## Tuning the in-plane stress of Zr2Ti3N5 (I4/mmm) by biaxial strain in the (001) plane

At which biaxial strain in the (001) plane does the in-plane stress of Zr2Ti3N5 (I4/mmm) come to 9.20 GPa, to within 1.00 GPa? This question is addressed through PBEsol calculations carried out in VASP 6.6.1. It should be noted that results can be obtained only at -1.5, -0.75, +0.75 and +1.5 %.

The initial run was made at +0.75 % and produced 4.69 GPa. Because more stretching needs more tensile stress, a value that is too low indicates which side of the range to pursue. The run at +1.5 % was chosen on that basis and yields 8.92 GPa. The tolerance is met, and the search is accordingly closed.